The aim was to find which of 13 crystals of space group Amm2 that contain oxygen had a minimum direct gap of 2.173 eV, within 0.100 eV. The minimum direct gap was calculated for one candidate at a time with PBE in VASP.

The formation energy of each candidate was known from earlier calculations and is listed below.

```
candidate   formation energy (eV/atom)
SrHf2SnO6                      -2.9534
Zr2HfSiO8                      -3.0554
PbTiO3                         -2.3226
Ba2LaNbO6                      -2.9470
CaSn2PbO6                      -1.7708
MgCd2SnO4                      -1.3590
Ba2NbSbO6                      -2.4344
Be3CdO4                        -2.0702
MgZnSi4O10                     -2.3933
Ba2VSbO6                       -2.4003
SrZrO3                         -3.2768
Zr2HfGeO8                      -2.8857
GeSiO3                         -1.8664
```

Among crystals of space group Amm2 that contain oxygen, a higher formation energy had mostly gone with a smaller minimum direct gap in earlier results. The search used this as a guide, within crystals of space group Amm2 that contain oxygen only.

1. The search began with Zr2HfSiO8, which gave 3.600 eV.
2. The result lay above the target. The next candidate, PbTiO3, had a higher formation energy (-2.3226 eV/atom) and gave 2.612 eV.
3. From the last two points, a straight line gave about -1.9970 eV/atom for the formation energy at the target. Be3CdO4, with -2.0702 eV/atom, was nearest among those left and gave 2.250 eV.

This was the crystal sought, and the search for 2.173 eV ended after three runs.